Calculations with rev-vdW-DF2, run in CP2K 2026.2, can tell us at which share of La replaced by Pb the lattice parameter a of LaTe (rock salt) comes to 6.5638 Å, within a tolerance of 0.0050 Å. The calculations can only be carried out at a fixed set of settings, namely 0, 25, 50 and 75 %.

Starting at 25 %, the calculation returns 6.5305 Å. That is too low, and a single run does not show which way to move, so a second run is made at 0 %. It gives 6.4878 Å.

A linear estimate from the last two runs puts the target near 44 %. The nearest setting we can use is 50 %, and it yields 6.5629 Å. That result lies within the tolerance, and the search ends here, after three runs.